The aim is to find the shear strain between [001] and [110] at which GeO2 (rutile) has a mean nearest-neighbour distance of 1.8610 Å to within 0.0010 Å, using r2SCAN+D3(BJ) in the unnamed plane-wave code. We can carry out calculations at 0, +1.5, +3 and +4.5 %, and at no other settings.

We started at 0 %, which gives 1.8745 Å. Starting from an extreme setting gave a value above the target. That leaves only the settings on one side, and +3 % comes next, at 1.8641 Å. The last two points, joined by a straight line, meet the target at about +3.9 %. We used +4.5 %, the nearest setting, which gives 1.8591 Å. The search ends without a match. The results for +3 % and +4.5 %, which are neighbours, bracket 1.8610 Å, yet both fall outside the tolerance. +4.5 % comes closest with 1.8591 Å. Linear interpolation puts the target at about +3.9 %.